To find the biaxial strain in the (001) plane that brings the volume per atom of Sc5AlN6 (C2/m) to 11.26 Å³ (within 0.03 Å³), a series of PBE calculations was run in VASP. Runs are available only at -2, -1, 0, +1 and +2 %.

Starting at 0 % yields 11.08 Å³.

So far the value is too low, and stretching a crystal usually gives it more volume. On that basis +1 % is next. Outcome: 11.25 Å³.

Since this is within tolerance, the search ends after two runs.